### Adjusting biaxial strain in the (001) plane to reach a set volume per atom in Hf2P3I3 (Pm)

At which biaxial strain in the (001) plane would the volume per atom of Hf2P3I3 (Pm) come to 28.20 Å³, within 0.08 Å³? This was determined by PBE+D3(BJ) calculations in GPAW. The set of settings at which runs could be made was restricted to -2, -1, 0, +1 and +2 %.

The search began at 0 %, which gave 29.00 Å³. The run left the value too high. As stretching a crystal usually gives it more volume, the setting was moved to −2 %, and the result was 28.18 Å³. The tolerance was met at this point, and the search ended.